The question here is which of 10 crystals of four elements has a transverse speed of sound of 2.05 km/s, within 0.09 km/s. We calculate the transverse speed of sound for one candidate at a time with PET-OMAD-S in UPET 0.3.1.

Here is the volume per atom of each candidate, taken from earlier calculations.

```
candidate,volume per atom (Å³)
Mg6SiTe2C (Fm-3m),21.0
AlGaIn2Sb4 (P3m1),31.6
CdHgW2O8 (P2),12.8
TaNbV4N6 (Amm2),9.1
Nb2V2CN3 (P4mm),9.7
HfTiTaN3 (P-3m1),10.4
Y2Al2GaN5 (R3m),13.5
MgPb2SeS2 (P-3m1),23.7
Hf4Ni4GeSn3 (P-43m),17.8
AlIn2SbAs2 (P3m1),28.3
```

For crystals of four elements, earlier results suggest that the volume per atom and the transverse speed of sound tend to move in opposite directions: a larger volume per atom mostly means a lower transverse speed of sound. That guides which candidate to try.

We start with Y2Al2GaN5, which gives 3.17 km/s. That is too high. The next candidate, MgPb2SeS2, has a larger volume per atom (23.7 Å³) and gives 2.10 km/s. This is close enough to the target of 2.05 km/s, so the search ends with this crystal after two runs.